Searching crystals that contain aluminium for a target estimated Vickers hardness

This search covers 15 crystals that contain aluminium. The goal is an estimated Vickers hardness of 4.49 GPa within 0.10 GPa, and candidates are calculated one after another using PBEsol in GPAW 26.7.0. The formation energies of the candidates, known from earlier calculations, are as follows:

\begin{tabular}{lrr}
\hline
candidate & structure & formation energy (eV/atom) \\
\hline
Al2GaInSb4 & Cm & -0.11 \\
AlInP2 & P-4m2 & -0.38 \\
AlB2AsP2 & I-4m2 & -0.17 \\
GaAlAs2 & I-42d & -0.37 \\
Al3GaSb4 & P-43m & -0.12 \\
AlP & wurtzite & -0.58 \\
Al3InAs4 & P-43m & -0.37 \\
Al4As3P & I-42m & -0.47 \\
AlInP2 & R3m & -0.38 \\
Al2InAs2N & I-4m2 & -0.34 \\
AlSb & zinc blende & -0.13 \\
Al2InP3 & Imm2 & -0.46 \\
AlIn2AsP2 & P3m1 & -0.30 \\
Al3AsPN & P3m1 & -0.48 \\
Al3As2N & I-4m2 & -0.48 \\
\hline
\end{tabular}

We rely on a trend seen earlier for crystals that contain aluminium: where the formation energy is higher, the estimated Vickers hardness is mostly lower. This helps decide which candidate comes next.

Starting with GaAlAs2, we obtain 6.10 GPa.

That is above the target, so the next candidate should have a higher formation energy: AlIn2AsP2, whose formation energy is −0.30 eV/atom. It gives 5.14 GPa.

Since the value is too high, the next choice is AlB2AsP2, whose formation energy of −0.17 eV/atom is higher. It yields 13.28 GPa.

AlB2AsP2 went the wrong way, contrary to the rule of thumb. Clearly the formation energy does not decide everything here, and we carry on. Since the value is too high, the next choice is Al3GaSb4, whose formation energy of −0.12 eV/atom is higher. It yields 4.48 GPa.

That result is within the tolerance, so this crystal is the one sought.